We search for the pressure that brings the volume per atom of TaSi2Ge2C (P3m1) to 15.37 Å³, within 0.08 Å³, using SevenNet-0 calculations in SevenNet. Only the settings 0, 3, 6 and 12 GPa are accessible to the calculations.

A first run at 0 GPa gives 15.53 Å³.

The value so far is too high. Since pressure lowers the volume per atom, the next setting is 3 GPa, which gives 15.11 Å³. Settings 0 GPa and 3 GPa are neighbours, and their results lie on either side of the target, 15.37 Å³. Neither is within tolerance, so no setting qualifies. The closest result is 15.53 Å³, for 0 GPa, and a straight line between the two reaches the target at about 1.1 GPa.